Which of 13 crystals of four elements has a formation energy of −0.898 eV/atom, within 0.080 eV/atom? The formation energy is calculated with PBEsol in the unnamed plane-wave code, one candidate at a time. The mean atomic mass of each candidate is already known. The table lists it.

```
candidate    structure  mean atomic mass (u)
HfTi2MoN4         P4mm                  53.3
LaFeAsO         P4/nmm                  71.4
SrYCoO4           I4mm                  42.8
ZrHfTi2Si4          Pm                  59.7
RbCOF3          P2_1/c                  28.4
CdPbSeS         P4/mmm                 107.7
LaNi2SiSn         I4mm                  80.6
Sr2HfTiO6         Pmm2                  49.8
TaAl2N3O          Immm                  41.8
LuY3Ni4Sb4       P-43m                  97.0
Zr3Al3Cu2Rh      P-62m                  65.0
YSc2In2N5         C2/m                  47.8
Sc3Ga4InO12       C2/m                  36.0
```

Earlier work on crystals of four elements shows a trend. A higher mean atomic mass mostly comes with a higher formation energy. The next candidate is chosen with this in mind.

1. First comes RbCOF3. Its result is −2.066 eV/atom.
2. This is too low. So a crystal with a higher mean atomic mass is next: ZrHfTi2Si4, with a mean atomic mass of 59.7 u. It gives −0.882 eV/atom.

The crystal matches the target within the tolerance. The search ends.